Sought is the pressure at which YC2 (I4/mmm) has a lattice parameter a of 3.6453 Å, within 0.0070 Å. Calculations with SevenNet-0 in SevenNet are used. Only 0, 3, 6 and 12 GPa are supported as settings for new runs.

A first run is made at 0 GPa, giving 3.6860 Å. It is known that pressure usually shortens the lattice parameters. With the current value too high, 6 GPa was therefore chosen next, and 3.6136 Å was obtained. A straight line through the last two runs reaches the target at about 3.4 GPa. The nearest available setting is 3 GPa, which gives 3.6479 Å. With this, 3.6453 Å is matched within the tolerance after three runs, and the search is closed.